For TaNbAsP (Imm2), the strain normal to the plane depends on the biaxial strain in the (010) plane. This search finds the biaxial strain in the (010) plane that gives a strain normal to the plane of −2.699 %, within 0.300 %. The calculations are done with PET-OMat-S in UPET. Calculations are restricted to the settings -3, -1.5, +1.5 and +3 %.

A first calculation is made at −3 %. It returns 3.074 %. The current value is too high. It is known that a crystal that is stretched in a plane usually gets thinner across it. The search therefore moves to +1.5 %, which gives −1.411 %. The linear estimate through the two latest points is +2.8 %. Rounded to an available setting, this is +3 %. The calculation there gives −2.723 %. This meets the tolerance. The workflow ends the search.